# Selecting one of the crystals of space group P-3m1 by its maximum zone-centre phonon frequency without LO shift

This search goes through 12 crystals of space group P-3m1 to find a maximum zone-centre phonon frequency without LO shift of 546.6 cm⁻¹ within 30.0 cm⁻¹. The calculations use PET-OMat-S in UPET 0.3.1, one candidate at a time.

For each candidate, the volume per atom has been calculated before. These values are summarised in the table that follows.

\begin{tabular}{lr}
\hline
candidate & volume per atom (Å³) \\
\hline
PdPt2Sn6 & 23.4 \\
LiAgB2C2 & 8.9 \\
Ag3Bi2AsS6 & 21.5 \\
ScAl2BiO6 & 11.8 \\
TiAl2Ni3 & 12.5 \\
PdPt2 & 15.5 \\
Lu2MgC2 & 15.3 \\
TiTa2 & 17.9 \\
AuRhSn2 & 21.4 \\
MgNi2O3 & 9.5 \\
ZrW2N3 & 10.9 \\
MnCo2CuGe2 & 12.4 \\
\hline
\end{tabular}

We rely on a trend found in earlier results for crystals of space group P-3m1. A larger volume per atom there mostly comes with a lower maximum zone-centre phonon frequency without LO shift. This trend informs which candidate to try.

The search starts with AuRhSn2, which gives 191.4 cm⁻¹. This result is too low, so the next candidate should have a smaller volume per atom. It is PdPt2, with a volume per atom of 15.5 Å³, and gives 183.6 cm⁻¹. Contrary to the expected trend, PdPt2 lies further from the target. The volume per atom alone does not decide the outcome. Since the value is too low, MgNi2O3 is taken next for its smaller volume per atom of 9.5 Å³. The result is 572.7 cm⁻¹. This value is within the tolerance. The search ends with this crystal, after three runs.